The question addressed here is at which strain along [100] under uniaxial stress the density of Al7Ga2As6P3 (Cm) reaches 3.70 g/cm³, within 0.01 g/cm³, and calculations with VASP at the PBEsol level are used to answer it. In practice this question can only be addressed at -4.5, -3, -1.5 and 0 %, since these are the only settings at which runs are possible.

The opening run is made at 0 % and returns 3.65 g/cm³. The result so far was too low, and since stretching a crystal usually lowers its density, the next run used -3 %, which gave 3.70 g/cm³. As this result falls within the tolerance around the target of 3.70 g/cm³, the search stopped at this point.